The pressure is sought at which Mg2Cd4Se3S3 (P3m1) has a density of 4.79 g/cm³, within 0.03 g/cm³, using calculations with PBEsol in GPAW. Runs could be performed at 0, 2, 4, 6 and 8 GPa and at no other settings.

Starting at 8 GPa, the result is 5.02 g/cm³.

The value so far is too high. Since pressure raises the density, the next setting is 4 GPa, which gives 4.78 g/cm³. This lies within the tolerance, and the search ends after two runs.